Among 12 sulfur interstitials, the one with a defect formation energy of 2.3 eV, within 0.1 eV, was sought. The defect formation energy was calculated for one candidate at a time with PBE+D3(BJ) in GPAW.

Earlier calculations have provided the maximum shift of a host atom for each candidate. These values are given below.

\begin{tabular}{lrrr}
\hline
candidate & crystal structure & defect & max. shift of a host atom (Å) \\
\hline
HfS2 & CdI2 type & S interstitial, −1\% biaxial strain in the (0001) plane, cell of 28 atoms & 1.05 \\
Sn2SeS3 & P3m1 & S interstitial, +1\% biaxial strain in the (0001) plane, cell of 25 atoms & 1.21 \\
ZrTiS4 & P-3m1 & S interstitial, +1\% biaxial strain in the (0001) plane, cell of 25 atoms & 1.03 \\
HfSeS & P3m1 & S interstitial, cell of 28 atoms & 1.05 \\
TiSnSeS3 & P3m1 & S interstitial, cell of 25 atoms & 0.33 \\
ZrSnSeS3 & P3m1 & S interstitial, cell of 25 atoms & 1.05 \\
Mo2Se3S & P-3m1 & S interstitial, cell of 37 atoms & 1.48 \\
Ga8Se5S3 & Cm & S interstitial, cell of 33 atoms & 0.81 \\
W2Se3S & Pmn2\_1 & S interstitial, cell of 25 atoms & 1.61 \\
ZrHfS4 & P-3m1 & S interstitial, cell of 37 atoms & 1.04 \\
GeSeS & P3m1 & S interstitial, cell of 25 atoms & 0.47 \\
CuBiSCl2 & Cmcm & S interstitial, cell of 31 atoms & 1.09 \\
\hline
\end{tabular}

Among sulfur interstitials, a larger maximum shift of a host atom has been found in earlier results to go mostly with a higher defect formation energy, and the choice of candidates was guided accordingly.

A value of 1.2 eV was obtained for the first candidate, the S interstitial in ZrHfS4.

As the value fell short of the target, the S interstitial in Mo2Se3S, whose maximum shift of a host atom is larger at 1.48 Å, was calculated next and gave 1.5 eV.

This result is too low, so a candidate with a larger maximum shift of a host atom was taken next: the S interstitial in W2Se3S, with a maximum shift of a host atom of 1.61 Å. It gave 2.3 eV.

With this, the sought crystal was found after three runs in total.